## Identifying a crystal with the required minimum direct gap from among crystals that contain antimony

The task is to find which of 10 crystals that contain antimony has a minimum direct gap of 0.25 eV, to within 0.04 eV. The minimum direct gap is calculated for one candidate at a time with MS2 in GPAW 26.7.0. Structural relaxation was carried out separately, with rev-vdW-DF2, prior to these calculations. The following table gives the known mean atomic mass for every candidate.

```
candidate    structure  mean atomic mass (u)
CdGeSb2Te5        P3m1                118.51
ScGe2SbSe5        P3m1                 78.54
AlB3SbN3          Imm2                 27.90
ScGe2SbS5         P3m1                 52.48
SiPbSbAs           R3m                107.99
Ge2Sb2Te5        P-3m1                114.09
GeSnSb4Te8        P2/m                121.37
GeBi2Sb2Te7      P-3m1                135.61
AlGe2SbSe5        P3m1                 76.54
Ge2Sb2S5         P-3m1                 61.01
```

In crystals that contain antimony, earlier calculations show the minimum direct gap tending to be smaller when the mean atomic mass is higher. Candidates are chosen with this in mind.

The first candidate is ScGe2SbSe5, with a minimum direct gap of 0.70 eV. Being too high, this points towards a higher mean atomic mass. The candidate SiPbSbAs, with a mean atomic mass of 107.99 u, gives 1.15 eV. SiPbSbAs departs from the rule of thumb, its result lying further from the target, so the mean atomic mass alone is an imperfect guide. Being too high, this points towards a higher mean atomic mass. The candidate GeBi2Sb2Te7, with a mean atomic mass of 135.61 u, gives 0.27 eV. That matches the target of 0.25 eV, so this is the crystal being looked for.